Goal: an electron affinity of 4.4 eV, within 0.1 eV, among 17 films that contain aluminium. Method PBEsol, program GPAW, one crystal per run.

Known values of band gap from previous calculations, per candidate:

| candidate | crystal structure | film | band gap (eV) |
|---|---|---|---|
| Al2CS(11-20) | R3m | 5.1 Å | 0.000 |
| AlIn4As2P3(010) | Cm | 4.2 Å | 1.688 |
| AlAs(110) | zinc blende | 12.1 Å | 0.912 |
| AlBBiAs(11-20) | R3m | 3.9 Å | 1.064 |
| Al2BAs2P(010) | – | 11 Å, P at the surface | 0.610 |
| Al3SbAs2(100) | Imm2 | 10.3 Å | 0.610 |
| AlIn3P4(11-20) | P3m1 | 4.1 Å | 1.993 |
| AlBAsN(11-20) | R3m | 6.5 Å | 1.107 |
| ScAlIn2As4(11-20) | P3m1 | 10.6 Å | 1.136 |
| AlBN2(11-20) | – | 9 Å, Al at the surface | 2.736 |
| AlBP2(11-20) | P3m1 | 7.0 Å | 1.110 |
| InAlSb2(11-20) | R3m | 4.5 Å | 1.227 |
| Al2B3P5(010) | Cm | 6.8 Å | 0.687 |
| AlGa2Sb3(010) | Imm2 | 13.0 Å | 0.521 |
| Al5AsP4(100) | I-4 | 4.4 Å | 0.154 |
| Al2In3As2P3(010) | Cm | 4.1 Å | 1.778 |
| AlInP2(010) | Pmc2_1 | 20.8 Å | 1.340 |

For films that contain aluminium, earlier results give a trend: where the band gap is larger, the electron affinity is mostly smaller. The choice of candidates follows this.

First candidate: Al2In3As2P3(010). Electron affinity: 3.7 eV.

Below target, so smaller band gap next: AlAs(110), band gap 0.912 eV, gives 4.5 eV.

This is the crystal sought. Search closed.